It was to be determined which of 11 crystals of space group P-6m2 that contain selenium has a minimum direct gap of 0.620 eV within 0.040 eV. Candidates were calculated one after the other using VASP at the r2SCAN+rVV10 level. All structures had been relaxed previously, using rev-vdW-DF2. The mean atomic mass, already known for each candidate, is listed in the following table.

| candidate | mean atomic mass (u) |
|---|---|
| ZnSnSeS | 73.78 |
| WTeSe | 130.14 |
| W3MoSe8 | 106.60 |
| GaInSe2 | 85.62 |
| In2SeS | 85.17 |
| WMoSe4 | 99.28 |
| ZnPbSe2 | 107.63 |
| ZnGeSeS | 62.26 |
| Al2SeS | 41.25 |
| WMoTe2Se2 | 115.49 |
| Ga2SeS | 62.62 |

The selection is guided by earlier results for crystals of space group P-6m2 that contain selenium, in which a higher mean atomic mass mostly went with a smaller minimum direct gap.

1. For WMoTe2Se2, calculated first, the result was 0.442 eV.
2. Since the last result was too low, a candidate with a lower mean atomic mass was taken. For ZnPbSe2 (107.63 u), 0.470 eV was obtained.
3. A linear estimate from the last two results placed the target at a mean atomic mass of about 65.52 u. The nearest candidate left was Ga2SeS (62.62 u), which gave 1.496 eV.
4. Drawing a straight line through the previous two results pointed to a mean atomic mass of about 101.05 u. Among those left, WMoSe4 (99.28 u) was closest. Its result was 1.386 eV.
5. The value exceeds the target. Accordingly, W3MoSe8, whose mean atomic mass is higher at 106.60 u, was calculated next and yielded 1.331 eV.

The search was stopped after five runs. As follows from the results collected and the rule applied, the wanted crystal should have a mean atomic mass between 106.60 u and 107.63 u. No candidate in this interval remains to be tried. Of the values obtained, 0.470 eV for ZnPbSe2 came closest to 0.620 eV.